Question: at which biaxial strain in its plane does the band gap of BiSbTe2Se (single layer) reach 0.51 eV, within 0.03 eV? Answered with PBEsol calculations in FLEUR. Calculations can be done at -3, -1.5, 0, +1.5 and +3 % only.

First run at 0 %: 0.69 eV. Too high. One run does not show which way to go, so a second run is made at +3 %: 0.43 eV.

From a linear estimate, the target lies at about +2.1 %. Running the nearest setting, +1.5 %: 0.58 eV. Neither +1.5 % nor +3 % gives a result within the tolerance, although the target of 0.51 eV lies between them and no setting lies between the two. The nearer result comes from +1.5 %: 0.58 eV. Interpolating linearly gives roughly +2.2 % for the setting that would hit the target.